The task is to find the biaxial strain in the (010) plane at which Si2GeO6 (C2) has a minimum direct gap of 4.69 eV, within 0.01 eV. Calculations with PBEsol in Quantum ESPRESSO provide the answer. Before these calculations, another method, PBE, relaxed the structures. Only the settings -1.6, -0.8, 0, +0.8 and +1.6 % are available for runs.

A first calculation at +0.8 % gives 4.64 eV. This lies too low. To learn which way the value moves, a second run at -0.8 % follows, giving 4.73 eV. The last two runs, joined by a straight line, suggest about -0.09 %. The closest available choice is 0 %, and it yields 4.69 eV. With this result the search is complete.